Finding the shear strain between [11-20] and [1-100] that gives SiC (wurtzite) a target band gap

Our aim is a band gap of 1.872 eV for SiC (wurtzite), within 0.030 eV. The setting to vary is the shear strain between [11-20] and [1-100], and each run is a PBEsol+D3(BJ) calculation in SIESTA. Runs can be done at 0, +2.25, +4.5 and +6.75 %, but not at any setting in between or beyond.

The first run, at 0 %, gives 2.101 eV. The first run used the setting at one end of the range, and its value came out too high. That leaves only settings on one side, so the next run uses +2.25 %. It gives 1.997 eV. A straight line through the last two runs reaches the target at about +5.0 %. The nearest available setting is +4.5 %, which gives 1.885 eV. That falls close enough to 1.872 eV, and the search is done.